Biaxial strain in the (001) plane and the volume per atom of Y4Ti2MnCuO12 (P-1): locating a target value

Exercise: at which biaxial strain in the (001) plane does the volume per atom of Y4Ti2MnCuO12 (P-1) reach 11.31 Å³, within 0.03 Å³? We answer this with calculations using PBE in VASP. A calculation is possible at -4.5, -3, -1.5 and 0 %, but at no other setting.

The first setting is 0 %. The value there is 11.68 Å³. The value so far is too high. We know that stretching a crystal usually gives it more volume. So the next setting is -3 %, on the side this points to. It gives 11.37 Å³. The direction was right. The step was too small. A run at -4.5 % gives 11.24 Å³. No setting meets the tolerance. The target 11.31 Å³ falls between the results for -4.5 % and -3 %, which are neighbouring settings. The closer of the two is -3 %. It gives 11.37 Å³. A linear estimate puts the target at about -3.7 %.